Which biaxial strain in the (0001) plane gives BeO (wurtzite) a density of 2.896 g/cm³, within 0.008 g/cm³? To find out, we ran PBE calculations in VASP at several settings. The calculations are restricted to the following settings: 0, +1.2, +2.4 and +3.6 %.

At +2.4 %, the starting point, the result is 2.844 g/cm³. Because stretching a crystal usually lowers its density, a result that is too low tells us which side of the range to try next. We therefore choose +1.2 % and obtain 2.899 g/cm³. This is within the tolerance of the target, so the search ends here.